## Finding the strain along [1-100] under uniaxial stress at which Ta2NbN3 (P-6m2) reaches a set volume per atom

Sought is the strain along [1-100] under uniaxial stress that brings the volume per atom of Ta2NbN3 (P-6m2) to 10.82 Å³, to within 0.01 Å³, as calculated with MACE-MPA-0 in MACE. Runs can be done only at -1.6, -0.8, 0, +0.8 and +1.6 %.

At 0 %, the first run gives 10.90 Å³. Known from physics: stretching a crystal usually gives it more volume. With the current value too high, the search moves to -0.8 % and obtains 10.86 Å³. By a linear estimate from the last two runs, the target lies near -1.60 %. The closest setting available, -1.6 %, gives 10.82 Å³. This is within the tolerance, so the search ends here.